Which of the 11 films with (100) faces that contain selenium reaches an electron affinity of 3.66 eV, within 0.08 eV? The candidates are calculated in turn with r2SCAN, using the unnamed plane-wave code. The following table gives the band gap of the candidates, as obtained in earlier calculations.

```
candidate,crystal structure,film,band gap (eV)
Mg2Zn2HgSe5(100),I-4m2,8.3 Å,1.7
Zn4CdTe4Se(100),Imm2,4.3 Å,2.7
Ag2SiSe3(100),Cmc2_1,12.0 Å,1.6
Al2CuAsSe2(100),I-4m2,3.9 Å,1.2
Ba6Sn3Pb3Se4O14(100),–,"9 Å, Se at the surface",0.2
Mg2ZnCdSe4(100),I-42m,11.8 Å,0.9
GaInAg2Se4(100),I-4,15.0 Å,0.7
FeAsSe(100),P2_1/c,10.7 Å,0.3
Zn3Hg2Se5(100),Imm2,8.2 Å,1.6
Y10Se2O13(100),–,"11 Å, Se at the surface",1.7
MgSn2Pb2Se5(100),Imm2,8.3 Å,1.3
```

Earlier results for films with (100) faces that contain selenium show that those with a larger band gap mostly have a smaller electron affinity. This guides the choice of the next candidate.

The first candidate is Y10Se2O13(100), and its electron affinity comes out as 3.20 eV. Too low. We move to a smaller band gap and take MgSn2Pb2Se5(100), whose band gap is 1.3 eV. The result is 3.34 eV. The last two results indicate, by a linear estimate, a band gap of roughly 0.4 eV. Among those left, FeAsSe(100) with 0.3 eV is nearest, and its result is 4.80 eV. A straight line through the last two results puts the target at a band gap of about 1.1 eV. Of the remaining candidates, Al2CuAsSe2(100) comes nearest (1.2 eV), and it gives 3.68 eV. This crystal is therefore the one that was sought, and the search ends here.